## Searching among crystals that contain phosphorus for a target maximum zone-centre phonon frequency without LO shift

This section identifies a crystal among 15 crystals that contain phosphorus whose maximum zone-centre phonon frequency without LO shift equals 405.13 cm⁻¹ within 10.00 cm⁻¹. Each candidate is calculated in turn with MACE-MPA-0 in MACE. The table below lists the mean atomic mass, which we know in advance for all candidates.

```
candidate	structure	mean atomic mass (u)
B2SbP	P-4m2	43.6
Ga2In4As3P3	Cm	76.4
LaYRu4P4	C2/m	75.6
AlSbP2	P-4m2	52.7
Ga5Sb4P	Imm2	86.7
Cd3AsP	Cmme	88.6
Si3GeP4SeO	P1	37.6
YPbPTe	P4/mmm	113.7
CoMoP2	P-3m1	54.2
AlGa2AsP4	P-4m2	45.7
CrWP4	Cm	60.0
W2P3	P-6m2	92.1
AlIn2P2N	P3m1	55.4
Al5Sb2As2P	Cm	55.9
Fe3Ir3AsP2	Pm	97.9
```

The choice of candidates follows a trend seen in earlier results for crystals that contain phosphorus. In these, a higher mean atomic mass usually comes with a lower maximum zone-centre phonon frequency without LO shift.

1. We start with Al5Sb2As2P and obtain a maximum zone-centre phonon frequency without LO shift of 387.93 cm⁻¹.
2. The result lies below the target, which points to AlSbP2 with its lower mean atomic mass of 52.7 u. It yields 342.12 cm⁻¹.
3. Contrary to the rule of thumb, AlSbP2 takes the value further from the target. The mean atomic mass evidently does not decide the outcome alone, and the search goes on. A lower mean atomic mass should raise the result, so we calculate B2SbP, with 43.6 u, and find 503.88 cm⁻¹.
4. From a straight line through the two most recent results, the target corresponds to a mean atomic mass of about 49.2 u. The closest remaining crystal is AlGa2AsP4 (45.7 u), with a result of 407.75 cm⁻¹.

The crystal thus meets the target of 405.13 cm⁻¹, and no further candidate is needed.